Target lattice parameter a of Cr (bcc): determination of the share of Cr replaced by W

At which share of Cr replaced by W does the lattice parameter a of Cr (bcc) reach 3.15 Å, within 0.02 Å? Calculations with PBEsol in Quantum ESPRESSO 7.5 answer this. Runs can be performed at 0, 25, 50, 75 and 100 % and at no other setting.

First run: 50 %, with 2.99 Å. Since the result is too low and the direction is not yet known, a second run at 100 % follows, giving 3.15 Å. This meets the target within the tolerance, and no further runs are needed.